Finding a crystal with a target electron affinity among films that contain aluminium

We screen 10 films that contain aluminium for an electron affinity of 4.5 eV, allowing 0.1 eV, with sequential HSE06 calculations in VASP 6.6.1. We relax all crystal structures with r2SCAN before these calculations. The table below gives the band gap of every candidate from earlier calculations.

| candidate | crystal structure | film | band gap (eV) |
|---|---|---|---|
| Al3GaO6(11-20) | R-3 | 9.8 Å | 5.2 |
| ScAl3N4(11-20) | P3m1 | 6.4 Å | 3.7 |
| NbAlO4(010) | Pbcn | 11.3 Å | 4.3 |
| Al2Ga3Sb4As(100) | Imm2 | 8.6 Å | 1.2 |
| Al3Ga2As5(11-20) | R3m | 6.0 Å | 0.9 |
| AlIn2P2N(11-20) | P3m1 | 5.8 Å | 1.5 |
| AlGa4Sb5(100) | Imm2 | 6.5 Å | 0.6 |
| AlGaIn2P4(010) | Cm | 10.0 Å | 1.8 |
| AlGa2Sb2As(11-20) | P3m1 | 8.5 Å | 1.4 |
| Al3GaIn2As3P3(010) | Cm | 18.2 Å | 1.8 |

The choice of candidates follows a trend seen in earlier results for films that contain aluminium. In these, a larger band gap usually comes with a smaller electron affinity.

1. We start with AlGaIn2P4(010) and obtain an electron affinity of 4.0 eV.
2. To bring the value up, we move to AlGa4Sb5(100), which has a smaller band gap (0.6 eV). Its result is 4.5 eV.

With this result inside the tolerance, the search identifies this crystal and concludes after two runs.